Using VASP with PBEsol, a series of runs for FeSn (P6/mmm) was made to locate the biaxial strain in the (0001) plane that gives a maximum atomic spin moment of 1.851 μB to within 0.010 μB. Runs are restricted to -1.2, 0, +1.2 and +2.4 %.

A value of 1.786 μB is obtained in the first run, at 0 %. This is below the target, and since a single run does not show which direction to take, a second run follows at -1.2 %, giving 1.710 μB. A linear estimate from the last two points puts the target near +1.0 %, so the next run is at +1.2 %, the closest available setting. It yields 1.848 μB. This lies within the tolerance, so the search ends here.